The question here is at which pressure the volume per atom of TiRu (CsCl type) reaches 13.94 Å³, within 0.03 Å³. I answer it with calculations using PBEsol in VASP 6.6.1. For reference, the settings that can be run are 0, 2.5, 5, 7.5 and 10 GPa. Values in between cannot be computed directly.

The run at 10 GPa comes out at 13.57 Å³. The value so far is too low. Since pressure lowers the volume per atom, the next run moves to 7.5 GPa, which gives 13.69 Å³. A straight line through the last two runs reaches the target at about 2.3 GPa. The nearest available setting is 2.5 GPa, which gives 13.96 Å³. That is close enough to the target of 13.94 Å³, and the search stops after three runs.